# Determination of the biaxial strain in the (001) plane that yields a target volume per atom in SrTiO3 (cubic perovskite)

Using Quantum ESPRESSO at the PBEsol level, we search for the biaxial strain in the (001) plane at which the volume per atom of SrTiO3 (cubic perovskite) equals 11.68 Å³ within 0.02 Å³. In the present work, only the settings -0.75, 0, +0.75 and +1.5 % were accessible to calculation.

We begin at +1.5 %, which gives 12.05 Å³.

The value obtained so far is too high. Since stretching a crystal usually gives it more volume, the next run used 0 %, which gave 11.80 Å³.

A linear estimate from the last two runs gives about -0.72 %. The nearest setting that can be used is -0.75 %, yielding 11.67 Å³.

This value lies within the tolerance, and the search therefore ends after three runs.